**Finding the pressure that gives Ti6Nb2Si7Ge (Pmmm) a chosen density**

For Ti6Nb2Si7Ge (Pmmm), the density depends on the pressure. The search seeks a density of 5.29 g/cm³, within 0.01 g/cm³. The calculations use VASP 6.6.1 with r2SCAN. Calculations are available only at 0, 2, 4 and 6 GPa.

At 0 GPa, the first result is 5.13 g/cm³. So far the value was too low. The search moved to 2 GPa because pressure raises the density. This run gave 5.21 g/cm³.

A linear estimate from the last two runs puts the target near 4.0 GPa. The closest setting is 4 GPa, which gives 5.29 g/cm³. The value is within the tolerance of the target, so the search stopped.

The following table summarizes the runs. Their order is the order in which they were made.

| pressure (GPa) | density (g/cm³) |
|---|---|
| 0 | 5.13 |
| 2 | 5.21 |
| 4 | 5.29 |